# Selecting among crystals that contain fluorine by band gap

A band gap of 2.51 eV, to within 0.20 eV, is sought among 13 crystals that contain fluorine. Each candidate in turn is calculated with RPBE in GPAW. The structures used had previously been relaxed with PBEsol.

The table below gives the known mean atomic mass of each candidate.

```json
[
  {"candidate": "Hg2PF", "structure": "R3m", "mean atomic mass (u)": 112.8},
  {"candidate": "NaSbF6", "structure": "Fm-3m", "mean atomic mass (u)": 32.3},
  {"candidate": "Ag2F", "structure": "CdI2 type", "mean atomic mass (u)": 78.2},
  {"candidate": "AlFeF5", "structure": "Immm", "mean atomic mass (u)": 25.4},
  {"candidate": "Li2PtF6", "structure": "P4_2/mnm", "mean atomic mass (u)": 35.9},
  {"candidate": "LiInH2F2", "structure": "R3m", "mean atomic mass (u)": 27.0},
  {"candidate": "SrMnSbF", "structure": "P4/nmm", "mean atomic mass (u)": 70.8},
  {"candidate": "Li2MoF6", "structure": "P4_2/mnm", "mean atomic mass (u)": 24.9},
  {"candidate": "TaO2F", "structure": "P4/mmm", "mean atomic mass (u)": 58.0},
  {"candidate": "Cs2MnAgF6", "structure": "Fm-3m", "mean atomic mass (u)": 54.3},
  {"candidate": "Rb2MnAgF6", "structure": "Fm-3m", "mean atomic mass (u)": 44.8},
  {"candidate": "Li2ZrF6", "structure": "P-31m", "mean atomic mass (u)": 24.3},
  {"candidate": "Sr2TiN2F2", "structure": "I4/mmm", "mean atomic mass (u)": 41.3}
]
```

For crystals that contain fluorine, previous results indicate that the mean atomic mass and the band gap tend to move in opposite directions, a higher mean atomic mass mostly accompanying a smaller band gap. The next candidate is chosen with this in mind.

Beginning with Hg2PF, the result is 0.00 eV. Since the result falls short of the target, Ag2F is chosen next for its lower mean atomic mass of 78.2 u. Its value is 0.00 eV. The result is below the target, which points to a crystal with a lower mean atomic mass. Cs2MnAgF6, whose mean atomic mass is 54.3 u, gives 0.00 eV. Too low, so the search moves to a lower mean atomic mass. Li2ZrF6, at 24.3 u, yields 6.95 eV. The last two results, taken on a straight line, point to a mean atomic mass of about 43.5 u. Of those still untried, Rb2MnAgF6 (44.8 u) lies closest, and it gives 0.00 eV. Joining the last two results by a straight line gives a mean atomic mass of about 37.4 u for the target. Li2PtF6, with 35.9 u, is the closest of those remaining and gives 2.59 eV. Being within the tolerance, this crystal satisfies the search, and no further candidates are examined.